**Tuning the maximum zone-centre phonon frequency without LO shift of CdS (wurtzite) through the pressure**

The task is to determine the pressure that brings the maximum zone-centre phonon frequency without LO shift of CdS (wurtzite) to 314.7 cm⁻¹ ± 1.0 cm⁻¹, by calculations with PBEsol in VASP 6.6.1. The accessible settings are limited to 0, 1, 2, 3 and 4 GPa.

Starting at 0 GPa, the calculation returns 295.4 cm⁻¹. A value too low at the extreme setting leaves settings on one side only. Of these, 2 GPa comes next. Its result is 309.1 cm⁻¹.

A straight line through the last two runs reaches the target at about 2.8 GPa. The nearest available setting is 3 GPa, which gives 315.4 cm⁻¹. The target was 314.7 cm⁻¹. This result is within the tolerance, so no further run is needed.